The change in volume per atom of 10 indium-doped crystals is calculated one by one with PBEsol (VASP) until one reaches 2.797 % within 0.100 %.

Candidates with their distance to the site's neighbours, as calculated before:

```
candidate   crystal structure                      defect  mean distance to neighbours (Å)
Zn2Al3GaO8               R-3m  In-doped, cell of 28 atoms                           2.0852
MgO                  wurtzite  In-doped, cell of 36 atoms                           2.1388
Mg3ZnS4                 P-6m2  In-doped, cell of 32 atoms                           2.6633
SnSb                rock salt  In-doped, cell of 32 atoms                           3.0624
ScTe                NiAs type  In-doped, cell of 36 atoms                           3.0663
Si3GeSnC3                P3m1  In-doped, cell of 32 atoms                           2.7332
Zr10Sn7                 P-31m  In-doped, cell of 34 atoms                           2.8224
MgZn2CdS4                P3m1  In-doped, cell of 32 atoms                           2.5455
ZrSn3O8                  Immm  In-doped, cell of 24 atoms                           2.1513
ZnHgSeS                  Pmm2  In-doped, cell of 32 atoms                           2.5636
```

Guide for the search: in earlier results for indium-doped crystals, change in volume per atom mostly falls as distance to the site's neighbours rises, a larger distance to the site's neighbours going with a smaller change in volume per atom.

Start with In-doped SnSb: −0.101 %. To bring the result up, In-doped ZrSn3O8 is calculated next, with a smaller distance to the site's neighbours of 2.1513 Å. It gives 1.404 %. Below target, so smaller distance to the site's neighbours next: In-doped Zn2Al3GaO8, distance to the site's neighbours 2.0852 Å, gives 3.907 %. Linear estimate: distance to the site's neighbours about 2.1145 Å. Closest remaining candidate In-doped MgO (2.1388 Å): 2.802 %. Accepted as the crystal looked for. Total: four runs.